Task: find the volume per atom at which the pressure of Se (fcc) reaches -2.8 GPa, within 0.3 GPa. Calculations with r2SCAN in the unnamed code. Runs are available only at 20.444, 21.261, 22.079 and 22.897 Å³.

The first calculation, at 20.444 Å³, gives -0.1 GPa. Value so far is too high. Since a smaller volume means a higher pressure, the next setting is 22.079 Å³, which gives -4.6 GPa. A line through the last two results gives about 21.43 Å³. Nearest setting is 21.261 Å³, result -2.6 GPa. The result is close enough to -2.8 GPa. Search ends.